Finding the biaxial strain in the (001) plane that gives AgAu3Pd2 (C2/m) a desired density

To find out which biaxial strain in the (001) plane gives AgAu3Pd2 (C2/m) a density of 14.544 g/cm³, within 0.010 g/cm³, we carry out a series of SevenNet-l3i5 calculations in SevenNet. Calculations are available only at the following settings: -0.5, 0, +0.5 and +1 %.

We begin at 0 % and obtain 14.677 g/cm³. With the result too high, we can rely on a simple physical fact: stretching a crystal usually lowers its density. The setting that this suggests next is +0.5 %, and it gives 14.611 g/cm³. A straight line through the last two runs reaches the target at about +1.01 %. The nearest available setting is +1 %, which gives 14.544 g/cm³. This is within the tolerance, so the search ends here after three runs.